For MoS2 (P6_3/mmc), the biaxial strain in the (11-20) plane is sought at which the mean nearest-neighbour distance equals 2.3978 Å to within 0.0002 Å. The calculations use PET-OMat-S+D3(BJ) in UPET. The runs are restricted to the settings -1, 0, +1 and +2 %. Intermediate values cannot be computed.

A first run is made at 0 %. It gives 2.3973 Å.

The value obtained is too low. Physically, stretching a crystal usually moves its atoms apart. The search accordingly proceeds to +2 %, with a result of 2.3984 Å.

From a straight line through the last two points, about +0.9 % is expected to meet the target. The nearest setting is +1 %, and it gives 2.3979 Å.

This value meets the tolerance, and no further runs are needed.